A series of PET-OMAD-S calculations in UPET was undertaken to establish the strain along [1-100] under uniaxial stress at which the density of TiTaC2 (R-3m) lies within 0.01 g/cm³ of 10.12 g/cm³. It should be noted that results can be obtained only at -2.4, -1.2, 0, +1.2 and +2.4 %.

The initial run was made at 0 % and produced 10.07 g/cm³. Because stretching a crystal usually lowers its density, a value that is too low indicates which side of the range to pursue. The run at −1.2 % was chosen on that basis and yields 10.13 g/cm³. The search is therefore complete, having required two runs in total.